The question is at which pressure the lattice parameter a of H13C14S2N2 (P-1) equals 5.13 Å, to within 0.01 Å. It is answered by r2SCAN+D3(BJ) calculations carried out in the unnamed code. Runs are available only at the following settings: 0, 1.5, 3 and 4.5 GPa.

At 0 GPa, the calculated value is 5.25 Å. As pressure usually shortens the lattice parameters, a value that is too high indicates on which side to continue. The next run uses 3 GPa and yields 5.06 Å. The last two results, joined by a straight line, put the target near 1.9 GPa. The run is made at 1.5 GPa, the closest available setting, and gives 5.13 Å. The tolerance is met. No further runs are made.